We look for the share of Mo replaced by Ru at which Mo (bcc) has a density of 11.627 g/cm³, within 0.070 g/cm³, and run MACE-MPA-0 calculations in MACE to find it. We pick the answer from 0, 25, 50, 75 and 100 %, because those are the only settings we can run.

The first run, at 25 %, gives 10.630 g/cm³. This is too low, and one run does not show which way to go, so we try 50 % next. It gives 10.915 g/cm³.

We keep going the same way and try 75 %, which gives 11.192 g/cm³. The last step goes the right way but not far enough, so we continue to 100 %. It gives 11.608 g/cm³. With this result inside the tolerance, the search is complete.